This search looks for the strain along [1-100] under uniaxial stress at which the mean nearest-neighbour distance of GaN (wurtzite) comes to 1.946 Å, to within 0.001 Å. LDA calculations, run in GPAW. The available settings are -3, -1.5, 0, +1.5 and +3 %, and no others can be run.

The starting run, at -3 %, yields 1.938 Å.

Current result: too low. Because stretching a crystal usually moves its atoms apart, 0 % is the setting to try next. The run gives 1.954 Å.

Drawing a line through the last two results gives about -1.5 %. At -1.5 % the result is 1.945 Å.

This is within tolerance of the target, so the search ends.